Target: an in-plane stress of −1.9 GPa for SiGe4Sn3 (P-43m), within 0.2 GPa. Setting to vary: biaxial strain in the (001) plane. Each value is calculated with GFN1-xTB in tblite 0.8.0. Only -2.4, -1.2, +1.2 and +2.4 % can be used as settings.

At −1.2 %, the first run gives −1.0 GPa.

The current result is too high. We know that more stretching needs more tensile stress. So we move to −2.4 %. The result there is −2.0 GPa.

Close enough. The search stops after two runs.

Interpolated between runs: −1.9 GPa at about −2.28 %.